Using SevenNet-0 in SevenNet, we calculate the maximum zone-centre phonon frequency without LO shift of 14 crystals of space group I4/mcm one at a time until one reaches 890.84 cm⁻¹, within 30.00 cm⁻¹. We already know the mean atomic mass of every candidate, as the table shows.

```
candidate	mean atomic mass (u)
YAlO3	32.78
AlGaO3	28.94
Cd2Pd	110.41
ScAlO3	23.99
BaZrO3	55.31
In2Co	96.19
CoMo2	83.61
PdSi2	54.20
LaAlO3	42.78
KGaF4	30.80
MgTiO3	24.03
AlInO3	37.96
Zn2Ag	79.54
V2Co	53.61
```

Earlier results for crystals of space group I4/mcm show that those with a higher mean atomic mass mostly have a lower maximum zone-centre phonon frequency without LO shift. We use this to guide the choice.

For PdSi2, our first candidate, the maximum zone-centre phonon frequency without LO shift is 404.16 cm⁻¹. We need a higher value, so we choose ScAlO3, with a lower mean atomic mass of 23.99 u. Its result is 903.97 cm⁻¹. The result lies within the tolerance of the target, which makes this the crystal we seek.